# Target volume per atom for Sn2Pb2Te2SeS (Pm): search over biaxial strain in the (001) plane

The aim is to find the biaxial strain in the (001) plane at which Sn2Pb2Te2SeS (Pm) has a volume per atom of 31.28 Å³, to within 0.03 Å³. Calculations use PBE in VASP 6.6.1. The setting can take the values -1, -0.5, 0, +0.5 and +1 %, and runs at intermediate settings are not possible.

The first run, at 0 %, gives 30.98 Å³. The current result is too low, and stretching a crystal usually gives it more volume. The search accordingly continues with +1 % and obtains 31.26 Å³. The result is close enough to 31.28 Å³, and no further runs are needed.